For ScIn3O6 (R3), the share of In replaced by La is changed until the formation energy comes to -2.5678 eV/atom, within 0.0700 eV/atom. Method: PBEsol. Program: Quantum ESPRESSO 7.5. Runs are available only at 0, 33.3, 66.7 and 100 %.

Starting at 100 % gives -3.4556 eV/atom. The first run used the setting at the end of the range, and its value was too low. Only settings on one side remain. The next run uses 66.7 % and gives -3.0864 eV/atom.

A straight line through the last two runs reaches the target at about 20 %. The nearest setting available is 33.3 %. It gives -2.5803 eV/atom. -2.5803 eV/atom at 33.3 % is close enough to -2.5678 eV/atom. The search ends after three runs.